Goal: an elastic constant C11 of 111 GPa, within 10 GPa, among 10 crystals of three elements. Candidates are run singly with PBE+D3 in VASP.

The candidates and their volumes per atom, from earlier calculations:

| candidate | structure | volume per atom (Å³) |
|---|---|---|
| Al3SbAs2 | I-4m2 | 25.21 |
| CsCuCl3 | cubic perovskite | 24.55 |
| CsCaCl3 | cubic perovskite | 31.98 |
| Cd2TeS | P-4m2 | 29.77 |
| Zn2TeS | P-4m2 | 23.74 |
| ZnSiN2 | R-3m | 8.61 |
| CsHgCl3 | cubic perovskite | 30.89 |
| ZnGeN2 | R-3m | 9.65 |
| CsPbCl3 | cubic perovskite | 36.46 |
| LaHS | P4/nmm | 17.70 |

Among crystals of three elements, a larger volume per atom has mostly gone with a lower elastic constant C11 in earlier results. The search uses this to choose candidates. Cd2TeS is calculated first and gives 73 GPa. To raise the value, Al3SbAs2 (volume per atom 25.21 Å³, so smaller) is tried: 118 GPa. The target is met within the tolerance, and this crystal ends the search.